## Finding the biaxial strain in the (001) plane that gives Si2GeN4 (Cc) a wanted minimum direct gap

Here we search for the biaxial strain in the (001) plane that gives Si2GeN4 (Cc) a minimum direct gap of 3.646 eV, within 0.008 eV, using PBEsol in VASP. The choice is limited to -2.25, -1.5, -0.75 and 0 %, the only settings at which runs can be made.

Start with 0 %: the result is 3.492 eV. The first result, taken at an end of the range, was too low. That leaves settings on one side only, so we go on with -1.5 %, which yields 3.621 eV. We need to go further in the same direction. At -2.25 %, the result is 3.647 eV. This meets the target within the tolerance, and the search ends. An interpolation between the runs puts exactly 3.646 eV at about -2.221 %.